## Mean nearest-neighbour distance of NbN (rock salt) as a function of pressure

The objective is a mean nearest-neighbour distance of 2.1829 Å for NbN (rock salt), to within 0.0005 Å, by adjusting the pressure. Each run is a PBEsol calculation in Quantum ESPRESSO. Only the following settings can be evaluated: 0, 1.5, 3 and 4.5 GPa.

An initial run is made at 0 GPa and gives 2.1892 Å.
The value so far is too high. Since pressure usually brings the atoms closer together, the next run uses 3 GPa, which gives 2.1828 Å.
The result agrees with the target of 2.1829 Å within the tolerance, so no further runs are needed.